The effective electron mass of crystals of space group I-4 and the choice of a candidate

Among 9 crystals of space group I-4, a crystal is sought whose effective electron mass is 1.45 mₑ, within 0.06 mₑ. Each candidate is calculated in turn with PBE, using CP2K.

Values of band gap from prior calculations are available for all candidates:

| candidate | band gap (eV) |
|---|---|
| ZnHgSiS4 | 1.73 |
| ZnHgSiSe4 | 1.25 |
| ZnHgSiTe4 | 1.23 |
| TaNbAl2O8 | 2.97 |
| SiPbO4 | 1.83 |
| AgMo2BiO8 | 2.01 |
| YNbGe2O8 | 2.68 |
| GaAuGeSe4 | 0.50 |
| CrAgMoBiO8 | 1.35 |

Among crystals of space group I-4, a larger band gap has in earlier results mostly gone with a larger effective electron mass. The search makes use of this.

The first candidate is ZnHgSiS4, whose effective electron mass comes out as 0.23 mₑ.

The result falls short of the target, so the search turns to a larger band gap. With TaNbAl2O8, whose band gap is 2.97 eV, the value is 2.97 mₑ.

Drawing a straight line through the two latest results gives a band gap of about 2.28 eV. AgMo2BiO8, with 2.01 eV, is closest among those left and yields 1.46 mₑ.

This crystal is the one sought, and the search ends here.